Which of 11 crystals that contain arsenic has a band gap of 2.27 eV, within 0.06 eV? The band gap is calculated with PBEsol0 in VASP, one candidate at a time. Structural relaxation used a different method, PBEsol. Each candidate's mean atomic mass is known beforehand, as listed below.

| candidate | structure | mean atomic mass (u) |
|---|---|---|
| GaInAs2 | R3m | 83.6 |
| In8Sb7As | Fmm2 | 115.4 |
| Ga5Sb3AsP | R3m | 82.0 |
| Al4Sb2AsP | P-42m | 57.2 |
| CaCdAsBr | P-6m2 | 76.8 |
| Si3GeAs4SeO | P1 | 55.2 |
| Al5SbAs2P2 | I-4m2 | 46.8 |
| Na2Mg2SbAs | Pmma | 48.5 |
| GaAl3As4 | P-43m | 56.3 |
| Ga5SbAs2P2 | I-4m2 | 68.2 |
| GaTlAsP | R3m | 95.0 |

Earlier results show a pattern for crystals that contain arsenic. Those with a higher mean atomic mass mostly have a smaller band gap, which guides the next pick.

1. First: Ga5SbAs2P2, with a band gap of 1.93 eV.
2. That is too low, so a crystal with a lower mean atomic mass is next: Al4Sb2AsP, at 57.2 u. It gives 1.91 eV.
3. The result for Al4Sb2AsP moved away from the target, against the rule of thumb. Mean atomic mass is not all that counts. The search goes on. To bring the value up, Al5SbAs2P2 follows, whose mean atomic mass of 46.8 u is lower. Result: 2.25 eV.

The match to 2.27 eV identifies this crystal as the one sought. Three runs were made in all.